The aim is to find the biaxial strain in the (001) plane that brings the in-plane stress of SiGe5N8 (I-4) to 8.5 GPa within 0.8 GPa. We calculate this with MACE-MPA-0+D3(BJ) in MACE. We compute this quantity only at -3, -1.5, +1.5 and +3 %.

Starting at +1.5 %, we obtain a value of 4.0 GPa. So far the value is too low. The known trend that more stretching needs more tensile stress points toward +3 %, and the run there produces 8.2 GPa. This run satisfies the tolerance and completes the search.